Which of the 15 films that contain scandium has a band gap of 1.875 eV, within 0.200 eV? To answer this, candidates were calculated one after another with r2SCAN in the unnamed plane-wave code.

The table below gives the mean nearest-neighbour distance of every candidate as known from previous calculations.

```
candidate          crystal structure                     film  mean nearest-neighbour distance (Å)
Sc2InN3(10-10)                 P-3m1                   14.0 Å                                 2.15
ScInCu(11-20)               P6_3/mmc                    6.7 Å                                 2.71
YSc3InN5(110)                   I4mm                    4.6 Å                                 2.17
Y2Sc2Si3(11-20)                P-6m2                    7.1 Å                                 2.66
Sr2ScBiO6(11-20)                 R-3                   11.6 Å                                 2.12
Y2ScAlO6(11-20)                P-6m2                    3.5 Å                                 1.95
ScInN2(11-20)                   P3m1                    3.6 Å                                 2.02
ScVO4(001)                    I4_1/a                   13.2 Å                                 1.79
ScN(001)                   rock salt                   13.4 Å                                 2.21
YSc2In2N5(010)                  Imm2                    4.6 Å                                 2.24
ScWO4(010)                      Cmmm                   13.9 Å                                 1.97
ScAl6In2N9(11-20)                  –  10 Å, Sc at the surface                                 1.90
LuScS2(001)                        –  11 Å, Sc at the surface                                 2.61
Y2ScGaN4(11-20)                  R3m                    8.2 Å                                 2.14
Sc2O3(100)                      C2/m                   22.5 Å                                 2.04
```

Among films that contain scandium, earlier results show that a larger mean nearest-neighbour distance generally goes with a smaller band gap. This trend guided the choice of candidates.

For the first candidate, Y2ScAlO6(11-20), the calculation gave 4.103 eV. With the result above the target, the search moved to YSc2In2N5(010), whose mean nearest-neighbour distance is larger at 2.24 Å, and obtained 1.362 eV. To raise the value, a candidate with a smaller mean nearest-neighbour distance was selected. Y2ScGaN4(11-20), with 2.14 Å, gave 1.056 eV. The result for Y2ScGaN4(11-20) moved away from the target, contrary to the rule of thumb, which indicates that the mean nearest-neighbour distance is not the only factor. The search was nevertheless continued. With the result below the target, the search moved to ScInN2(11-20), whose mean nearest-neighbour distance is smaller at 2.02 Å, and obtained 1.841 eV. As the value lies within the tolerance, this is the crystal sought, found after four runs.